I looked for a minimum direct gap of 6.0 eV, within 0.2 eV, among 12 crystals that contain germanium. Each candidate was calculated in turn, using G0W0@PBE in VASP 6.6.1. The structures were relaxed first, with LDA. These calculations used them as they were. These are the known mean atomic masses of the candidates:

\begin{tabular}{lrr}
\hline
candidate & structure & mean atomic mass (u) \\
\hline
GeTe & R3m & 100.1 \\
ZrPtGe & half-Heusler & 119.6 \\
SiGeSn2O8 & C2/m & 38.8 \\
GeO2 & P4\_2/mnm & 34.9 \\
SiGe & Pmm2 & 50.4 \\
HfGeO4 & Pc & 52.5 \\
SiGeO4 & I4\_1md & 27.5 \\
ZrGeO4 & I-4m2 & 38.0 \\
Si3Ge & P-4m2 & 39.2 \\
HfGeO4 & I-4m2 & 52.5 \\
Mg2SiGeO6 & R3 & 24.5 \\
Si3Ge4Sn & P-43m & 61.7 \\
\hline
\end{tabular}

For crystals that contain germanium, earlier results show a clear trend. A higher mean atomic mass usually means a smaller minimum direct gap. So I picked candidates with that in mind.

SiGe came first, with a result of 1.0 eV. The value was too low, so the next candidate needed a lower mean atomic mass. Mg2SiGeO6 has 24.5 u. Its result was 7.7 eV. A straight line through the last two results puts the target at a mean atomic mass of about 31.1 u. Of those left, SiGeO4 comes nearest, at 27.5 u. It gave 5.9 eV. SiGeO4 comes out at 5.9 eV, which meets the target. That took three runs.